## A target density among crystals that contain nickel

This search looks for a crystal with a density of 11.231 g/cm³, within 0.200 g/cm³, among 9 crystals that contain nickel. The density is calculated with rSCAN in GPAW 26.7.0, one candidate at a time.

The mean atomic mass of every candidate is already known and is listed below.

| candidate | mean atomic mass (u) |
|---|---|
| ScNiSb (half-Heusler) | 75.14 |
| NiReSb (half-Heusler) | 122.22 |
| LuNiBi (half-Heusler) | 147.55 |
| NiSi2 (fluorite) | 38.29 |
| CsLaNi4As4 (C2/m) | 80.63 |
| Ni2AuPtSi2 (P3m1) | 94.27 |
| NiReP (half-Heusler) | 91.96 |
| NiReAs (half-Heusler) | 106.61 |
| NiMoSi (half-Heusler) | 60.91 |

Among crystals that contain nickel, a higher mean atomic mass mostly goes with a higher density. The search uses this to choose the next candidate.

Candidate one is NiReAs. It yields 12.001 g/cm³. This result is too high. The next candidate therefore has a lower mean atomic mass. It is Ni2AuPtSi2, with a mean atomic mass of 94.27 u. Its result is 11.147 g/cm³. This crystal is the one that was looked for. The search ends here.